Runs with TASK in GPAW are used to determine the biaxial strain in the (100) plane at which LuNbP2I2 (Pm) has a minimum direct gap of 1.56 eV, within 0.01 eV. The geometries come from an earlier relaxation with PBE+D3(BJ). Results can only be obtained for 0, +1.5, +3 and +4.5 %.

At 0 %, the first calculation gives 1.62 eV. With the first result too high at an end of the range, only one side of the settings was left to try. Setting +1.5 % came next and yielded 1.61 eV. The change was in the right direction but insufficient. At +4.5 %, further along, the result is 1.52 eV. A straight line through the last two runs reaches the target at about +3.2 %. The nearest available setting is +3 %, which gives 1.56 eV. This lies within the tolerance, so the search ends here.